Which of 13 crystals that contain cadmium has a band gap of 0.99 eV, within 0.08 eV? We calculated the band gap with PBE in GPAW, one candidate at a time. Structural relaxation had been carried out beforehand using PBEsol. The known values of the mean atomic mass for the candidates are given in the following table.

| candidate | mean atomic mass (u) |
|---|---|
| CdSnO3 (C2/m) | 55.8 |
| RbYCdAs2 (Cmc2_1) | 87.3 |
| Mg2Cd2SiGeO8 (Imm2) | 35.9 |
| ZnCdMo2O8 (P2) | 41.5 |
| ZnCd6S7 (Cm) | 68.9 |
| CdGeAsP (R3m) | 72.7 |
| SrCa6Cd (P4/mmm) | 55.1 |
| Mg3CdSiSnO8 (R3m) | 32.9 |
| Mg2Zn4CdSnO8 (P1) | 41.8 |
| Zn2CdSnO4 (Pm) | 53.2 |
| Cd3SeS2 (P31m) | 80.1 |
| CdNi3P (Pm-3m) | 63.9 |
| Cd2TeSe (P3m1) | 107.8 |

Earlier results for crystals that contain cadmium show that those with a higher mean atomic mass mostly have a smaller band gap. This trend was used to guide the choice among the candidates. The first candidate, CdNi3P, gives a band gap of 0.00 eV. With the value below the target, the search moved to Mg3CdSiSnO8, a crystal with a lower mean atomic mass (32.9 u), which gives 1.95 eV. Fitting a straight line to the last two points, the target corresponds to a mean atomic mass near 48.2 u. Zn2CdSnO4, at 53.2 u, is the nearest candidate left and yields 0.38 eV. A straight line through the two most recent results meets the target at a mean atomic mass near 45.3 u. The nearest remaining candidate, Mg2Zn4CdSnO8 with 41.8 u, gives 0.98 eV. With the tolerance met, this crystal is identified as the one sought.